Calculations with PBE+D3(BJ), performed in VASP 6.6.1, are used to determine the biaxial strain in the (0001) plane at which the maximum zone-centre phonon frequency without LO shift of Ga2TeSe (R3m) equals 296.45 cm⁻¹ to within 0.40 cm⁻¹. Calculations are available only at the following settings: -2.25, -1.5, -0.75 and 0 %.

A first calculation is made at 0 % and returns 287.64 cm⁻¹.

The initial calculation was made at an extreme setting and produced a value below the target. This leaves only settings on one side, and the search proceeds to −0.75 %, for which the result is 290.77 cm⁻¹.

Drawing a straight line through the two most recent points, one expects the target at roughly −2.11 %. The run at −2.25 %, the nearest available setting, gives 296.28 cm⁻¹.

This value satisfies the tolerance, and the search therefore ends.